# Adjusting strain along [001] under uniaxial stress to set the mean nearest-neighbour distance of ZrTi3O8 (C222)

The question was at which strain along [001] under uniaxial stress the mean nearest-neighbour distance of ZrTi3O8 (C222) reached 1.9495 Å, within 0.0004 Å. It was answered with PET-OMat-S calculations in UPET. Runs were available for -2.4, -1.6, -0.8 and 0 %, and only for these.

Starting at 0 %, the calculation returned 1.9581 Å. The value so far was too high. Because stretching a crystal usually moves its atoms apart, the next run used -0.8 %, which gave 1.9553 Å.

From the last two runs, a linear estimate placed the target near -2.46 %. Since -2.4 % was the closest available setting, it was used, giving 1.9497 Å. Since this met the target within the tolerance, the search was complete after three runs.